One at a time, candidates from 11 crystals of space group Pmmn are calculated with PET-MAD-S 1.6 in UPET 0.3.1, until one shows a maximum zone-centre phonon frequency without LO shift of 625.71 cm⁻¹ within 20.00 cm⁻¹. The following values of volume per atom come from earlier calculations on the candidates.

```
candidate  volume per atom (Å³)
RuB2                        9.0
Ti2SiC                     13.2
Cu2AgSn                    15.7
TiV                        15.1
ZnPbS2                     21.5
ScTiN2                     10.4
TiTaC2                     10.7
RuC2                        9.5
Ag2BrF                     19.3
ScInN2                     11.9
CuAg2Sn                    17.3
```

Among crystals of space group Pmmn, a larger volume per atom has mostly gone with a lower maximum zone-centre phonon frequency without LO shift in earlier results, and the search uses this as a guide. The first candidate is RuB2, with a maximum zone-centre phonon frequency without LO shift of 801.64 cm⁻¹. The result is above the target. The next candidate, TiTaC2, has a larger volume per atom of 10.7 Å³ and gives 631.33 cm⁻¹. TiTaC2 meets the target with 631.33 cm⁻¹. The search took two runs.